We set out to find which biaxial strain in the (0001) plane gives ScAgSe2 (P-3m1) an effective electron mass of 0.813 mₑ, within 0.010 mₑ, by calculating with GLLB-SC in GPAW 26.7.0. Before any of these values were calculated, the structures were relaxed using PBEsol. The calculations can only be run at a fixed set of settings, however: -0.75, 0, +0.75 and +1.5 %.

Starting at 0 %, we obtain 0.653 mₑ. The result lies below the target. To learn which way to move, we need a second point, so the next run is at +0.75 %. It comes out at 0.719 mₑ. The linear estimate from the two latest runs is about +1.82 %. Running at +1.5 %, the nearest possible setting, gives 0.807 mₑ. This falls within the tolerance of the target, and the search ends after three runs.